### Searching crystals of the CsCl type for a target degree of spin polarisation near the Fermi level

Which of 8 crystals of the CsCl type has a degree of spin polarisation near the Fermi level of 80 %, within 1 %? The degree of spin polarisation near the Fermi level is determined for one candidate at a time with SIESTA 5.4.2 using PBE. Before these calculations, all structures were relaxed using PBEsol. The table below gives the mean atomic mass of each candidate, which is known beforehand.

| candidate | mean atomic mass (u) |
|---|---|
| FePd | 81 |
| MnZn | 60 |
| MnNi | 57 |
| FePt | 125 |
| CoCu | 61 |
| CoPt | 127 |
| FeNi | 57 |
| AlFe | 41 |

Earlier results for crystals of the CsCl type show that those with a higher mean atomic mass mostly have a higher degree of spin polarisation near the Fermi level, and this trend guided the choice of candidates.

The first candidate is MnZn, whose degree of spin polarisation near the Fermi level comes out as 34 %. Because the last value is too low, CoPt is chosen next for its higher mean atomic mass of 127 u, yielding 85 %. The linear estimate points to a mean atomic mass of about 120 u, and among the crystals still available FePt, at 125 u, lies closest. It gives 81 %. The crystal thus satisfies the requirement, and the search concluded after three runs.